14 crystals that contain chlorine. Looking for a formation energy of -0.270 eV/atom (within 0.060 eV/atom). One calculation per candidate, r2SCAN+D3(BJ) in the unnamed plane-wave code. Earlier calculations give the volume per atom of each candidate. They are listed below.

| candidate | volume per atom (Å³) |
|---|---|
| Sb2H2C9S2Cl2 (P-1) | 17.273 |
| Zn6As3BrCl2 (P31m) | 23.933 |
| PtH12C12N2Cl4 (P-1) | 11.446 |
| As2H2C9S2Cl2 (P-1) | 15.930 |
| ZnCdCl4 (C2/m) | 22.905 |
| H7C14N2Cl (P-1) | 10.610 |
| NbCl5 (I4/m) | 26.214 |
| BiTeCl (P6_3mc) | 33.135 |
| Hg3Bi2S2Cl8 (C2/m) | 26.665 |
| Cs2AuPCl6 (P4/mmm) | 27.063 |
| H5C9SClO (P-1) | 10.976 |
| P2H2C9S2Cl2 (P-1) | 15.165 |
| Y2Bi2NCl (P3m1) | 24.479 |
| Zn6P3BrCl2 (P31m) | 22.416 |

Among crystals that contain chlorine, earlier results link a larger volume per atom to a lower formation energy in most cases. The choice follows this.

Began with NbCl5, which gives -1.450 eV/atom.

Too low a result points to a smaller volume per atom, and H5C9SClO, at 10.976 Å³, is calculated next, yielding -0.162 eV/atom.

From the last two results, a straight line points to a volume per atom of about 12.254 Å³. Ran PtH12C12N2Cl4 (11.446 Å³): -0.234 eV/atom.

That matches the target of -0.270 eV/atom. This is the crystal we looked for.